Tuning the density of V2CdO6 (C2/m) by biaxial strain in the (010) plane

The aim is to find the biaxial strain in the (010) plane that brings the density of V2CdO6 (C2/m) to 4.86 g/cm³, within 0.01 g/cm³. Each run is a PBEsol calculation in Quantum ESPRESSO 7.5. For reference, the available settings are 0, +1, +2 and +3 %, and no others.

At +3 %, the first calculation yields 4.67 g/cm³. The value so far is too low. Since stretching a crystal usually lowers its density, the next run moves to +2 %, which gives 4.73 g/cm³. The last two points define a straight line that meets the target at about -0.2 %. At 0 %, the closest available setting, the value is 4.86 g/cm³. The result meets the target within the tolerance, which ends the search after three runs.